**Identifying crystals of three elements with a target minimum direct gap**

The aim is to identify, from 10 crystals of three elements, a crystal whose minimum direct gap equals 1.74 eV with a tolerance of 0.10 eV. Candidates are calculated one after another with PBEsol+D3 in GPAW. Prior to these calculations, all structures were relaxed using r2SCAN. The table below lists the previously known mean atomic mass of each candidate.

| candidate | mean atomic mass (u) |
|---|---|
| Na2HgSe2 (I4/mmm) | 81 |
| CaZn5O6 (P3m1) | 39 |
| AgGaS2 (P3m1) | 60 |
| Ga5As3P2 (Imm2) | 64 |
| Na2HgO2 (I4/mmm) | 56 |
| B2SbP (R3m) | 44 |
| KAgO (I4/mmm) | 54 |
| Al2GaN3 (P-3m1) | 28 |
| Mg2ZnO3 (P-3m1) | 27 |
| AlGa2As3 (Cm) | 65 |

The choice of candidates is guided by the observation, from earlier results for crystals of three elements, that a higher mean atomic mass tends to coincide with a smaller minimum direct gap. For the first candidate, Al2GaN3, the calculated minimum direct gap is 4.05 eV. Since the result lies above the target, the next candidate should have a higher mean atomic mass. The choice is AlGa2As3 (65 u), giving 0.77 eV. A linear estimate based on the two latest results gives a mean atomic mass of about 54 u. The closest remaining crystal, KAgO (54 u), yields 1.64 eV. The result agrees with 1.74 eV within the tolerance, so this crystal is the one sought.